Target: an effective hole mass of 0.681 mₑ, within 0.080 mₑ, among 9 crystals of three elements. Each candidate is calculated separately with PBE in VASP 6.6.1. For each candidate, the minimum direct gap from earlier calculations is as follows.

| candidate | structure | minimum direct gap (eV) |
|---|---|---|
| ScB3N4 | P-43m | 3.5 |
| Al5InN6 | P3m1 | 1.4 |
| AgBS2 | R3m | 0.6 |
| HfSiO4 | P-4m2 | 2.4 |
| GaHgO2 | Cmmm | 1.4 |
| KYC4 | C2/m | 2.6 |
| Ga3As2P | Cm | 0.6 |
| Mg2Zn3O5 | R-3m | 1.7 |
| AlGaO3 | R3 | 3.7 |

Guide for the choice: in earlier results for crystals of three elements, those with a larger minimum direct gap mostly also have a larger effective hole mass.

First candidate: AlGaO3. Its effective hole mass comes out at 2.078 mₑ.

The result is above the target, so the next candidate should have a smaller minimum direct gap. KYC4 has 2.6 eV and comes out at 2.646 mₑ.

Against the rule of thumb, KYC4 moved away from the target. Minimum direct gap is a guide, not the whole story. Since the last result is too high, tried AgBS2 (a smaller minimum direct gap, 0.6 eV) and got 0.661 mₑ.

This result fits, so this crystal is the answer and the search ends.